The share of S replaced by Se is sought at which the density of Cd2TeS (P3m1) comes to 5.424 g/cm³, to within 0.010 g/cm³. Runs use PBEsol with Quantum ESPRESSO 7.5. The answer is limited to the computed settings, which are 0, 25, 50, 75 and 100 %.

At 75 %, the starting point, the result is 5.663 g/cm³. This is too high, and one run does not show which way to go, so a second run is made at 50 %. It gives 5.589 g/cm³. Continuing in the same direction, the run at 0 % gives 5.430 g/cm³. This is within the tolerance of the target, and the search ends after three runs.

Below is a list of all runs, in the order in which they were made.

```
share replaced (%)  density (g/cm³)
75                            5.663
50                            5.589
0                             5.430
```